For AlB2N3 (I-4m2), we seek the share of N replaced by P giving a lattice parameter a of 3.334 Å, with a tolerance of 0.020 Å, from r2SCAN calculations carried out in VASP 6.6.1. Calculations are available only at 0, 16.7, 83.3 and 100 %.

The calculation at 83.3 %, the starting point, gives 3.267 Å.
The result lies below the target. To establish the direction, a second run at 16.7 % is needed, and it gives 2.855 Å.
A straight line through the two most recent points meets the target near 94 %. The run at 100 %, the nearest possible setting, yields 3.383 Å.
The target of 3.334 Å lies between the results for 83.3 % and 100 %, which are neighbouring settings, but neither is within the tolerance. The closer one is 100 %, with 3.383 Å. Linear interpolation between the two reaches the target at about 93 %.